Matching a required energy of the first bright exciton within a set of crystals that contain hafnium

The task is to find which of 11 crystals that contain hafnium has an energy of the first bright exciton of 2.38 eV, within 0.08 eV. The energy of the first bright exciton is calculated for one candidate at a time with HSE06+BSE in VASP 6.6.1. Before these calculations, all structures had been relaxed with r2SCAN. For all candidates, the mean atomic mass is known beforehand:

| candidate | mean atomic mass (u) |
|---|---|
| HfO2 (P2_1/c) | 70.16 |
| Hf3N2O3 (Cmcm) | 76.44 |
| HfSe2 (I-42d) | 112.14 |
| ZrHfO4 (P-4m2) | 55.62 |
| Hf3TiO8 (P-43m) | 59.28 |
| HfZnF6 (R-3) | 44.73 |
| ZrHf3O8 (I-42m) | 62.89 |
| ZrHf3O8 (P1) | 62.89 |
| HfO2 (I4_1/amd) | 70.16 |
| Zr3HfO8 (P1) | 48.35 |
| MgHfO3 (R3c) | 50.16 |

Among crystals that contain hafnium, a higher mean atomic mass mostly goes with a lower energy of the first bright exciton, according to earlier results. This guides the choice of candidates. Calculation of MgHfO3 comes first and gives 6.17 eV. To lower the result, the search moves to a higher mean atomic mass, choosing HfSe2 (112.14 u). Its result is 2.41 eV. With this value inside the tolerance, the crystal is the one sought, and the workflow finishes after two runs.